# Which of the crystals that contain iron has the wanted mean nearest-neighbour distance?

In this part we want to find which of 12 crystals that contain iron has a mean nearest-neighbour distance of 2.7584 Å, within 0.0300 Å. The mean nearest-neighbour distance is calculated for one candidate at a time with optB88-vdW in SIESTA 5.4.2. We already have the mean atomic mass for all candidates. It is given in the following table.

```
candidate,mean atomic mass (u)
FeNi3 (Cu3Au type),58
FeCu3Se2S2 (Cmm2),59
FeSi (CsCl type),42
FePd3 (Cu3Au type),94
FePt3 (Cu3Au type),160
TiFeCl6 (R3),40
BaSrFeH6 (F-43m),32
BaMgFeH6 (F-43m),25
Fe3Co3Ni2 (Pmmm),58
Mn2FeCo (P4/mmm),56
FeCoNiPt (Pmmm),92
BaFe2As2 (I4/mmm),80
```

Our choice was guided by earlier results for crystals that contain iron, where those with a higher mean atomic mass mostly also have a larger mean nearest-neighbour distance.

First we calculated FeCoNiPt: 2.5821 Å. The result is too low. FePd3, with a mean atomic mass of 94 u, is a candidate with a higher mean atomic mass, and it gives 2.7488 Å. So this is the crystal we were looking for.